## Tuning the density of Sc2AlGaO6 (Cm) by pressure

At what pressure would the density of Sc2AlGaO6 (Cm) reach 4.61 g/cm³, within 0.02 g/cm³? Calculations with PBEsol in the unnamed plane-wave code were used to find out. Only a fixed set of settings was available for the simulations: 0, 4, 8 and 12 GPa.

The initial run was made at 0 GPa and gave 4.31 g/cm³. The value so far was too low. Since pressure raises the density, the next run used 8 GPa, which gave 4.51 g/cm³.

Drawing a straight line through the two latest results suggested about 12.0 GPa. The nearest setting, 12 GPa, gave 4.61 g/cm³. With that, the target of 4.61 g/cm³ was met, and the search stopped.